### Crystals of space group P1: selection by effective electron mass

Goal: an effective electron mass of 1.06 mₑ, within 0.07 mₑ, among 16 crystals of space group P1. Method PBE, program Quantum ESPRESSO, one crystal per run. Earlier calculations give the following band gap for the candidates.

```
candidate      band gap (eV)
TaNbSb2O10             2.125
Zr2N2O                 1.953
YScIn2N4               0.747
Al10GaBN12             3.648
TiSi2GeN4O2            2.608
Y2AlGa2InN6            2.119
ZnAl2P2I2              0.923
TaNbAl2N4O2            2.860
SiGe3N4O2              3.088
Mg3ZnGe2Sn2N8          1.379
Zr3HfO8                3.705
Al2In4As5P             0.325
TaNb2VO10              1.659
Li3SbTe4O12            2.426
AlGa5In2O12            1.865
LuScSiGeO7             4.580
```

Among crystals of space group P1, those with a larger band gap have mostly had a larger effective electron mass in earlier results, so the search uses band gap as a guide.

Run 1, Mg3ZnGe2Sn2N8: effective electron mass 0.17 mₑ. Below target, so larger band gap next: TiSi2GeN4O2, band gap 2.608 eV, gives 1.99 mₑ. From the last two results, linearly, target at band gap ≈ 1.980 eV. Zr2N2O comes closest with 1.953 eV and gives 1.01 mₑ. This is the crystal sought. Search closed.